**Formation energy of crystals of space group Pmmm and selection of a candidate**

For 11 crystals of space group Pmmm, the task is to find one whose formation energy equals -1.47 eV/atom within 0.05 eV/atom, by calculating the formation energy of single candidates in SIESTA 5.4.2 with LDA. The table below lists the mean nearest-neighbour distance of the candidates, as determined in earlier calculations.

| candidate | mean nearest-neighbour distance (Å) |
|---|---|
| NbVCr2O8 | 1.91 |
| Ta3Mo5 | 2.72 |
| Ti2AlSb | 2.81 |
| NaZnHBr2 | 2.37 |
| Pb8Se7S | 3.01 |
| NaZnHCl2 | 2.27 |
| AlAgPtRh | 2.68 |
| Fe2PdPt | 2.62 |
| NaZnHI2 | 2.54 |
| CaCuSO | 2.21 |
| TaCoNiRu | 2.58 |

Among crystals of space group Pmmm, a larger mean nearest-neighbour distance has mostly been found together with a higher formation energy in earlier results, and the search is guided accordingly. Starting with AlAgPtRh, a value of -0.42 eV/atom was obtained. Since the value was above the target, NaZnHCl2 was tried next, with a smaller mean nearest-neighbour distance of 2.27 Å. The result was -1.18 eV/atom. A linear estimate from the last two points places the target near a mean nearest-neighbour distance of 2.11 Å. The closest remaining candidate is CaCuSO, at 2.21 Å, which yielded -1.44 eV/atom. This is within the tolerance of the target, so this crystal is the one sought, and the search was ended after three runs.